**Searching films with (010) faces that contain oxygen for a chosen electron affinity**

We look for a crystal among 11 films with (010) faces that contain oxygen with an electron affinity of 1.085 eV, to within 0.200 eV. Each candidate is calculated separately, using r2SCAN in GPAW. For each candidate, the band gap is already available from earlier calculations. The values are as follows.

```
candidate    crystal structure    film  band gap (eV)
TiO2(010)                 Pbcn   8.4 Å          3.020
Ta2O5(010)                Cmmm  19.7 Å          1.404
HfO2(010)               Pca2_1   5.0 Å          4.058
YNbO4(010)                Imm2  13.2 Å          4.226
KClO3(010)              P2_1/m  11.2 Å          5.703
HfSnO4(010)               Pnc2   4.9 Å          2.837
SiO2(010)                   Cc  13.1 Å          2.423
RbO(010)                  Immm  11.9 Å          1.686
TiSiO4(010)               Cmmm  12.6 Å          1.504
PbSO3(010)              P2_1/m  10.8 Å          3.432
Si2N2O(010)             Cmc2_1   8.3 Å          3.612
```

To choose the next candidate, the workflow relies on earlier results for films with (010) faces that contain oxygen: in these, a larger band gap mostly comes with a smaller electron affinity. The search begins with TiSiO4(010), whose electron affinity is 6.438 eV. The target lies below this result, so the search continues with KClO3(010), which has a larger band gap of 5.703 eV. It yields 1.261 eV. This is the crystal the search was looking for.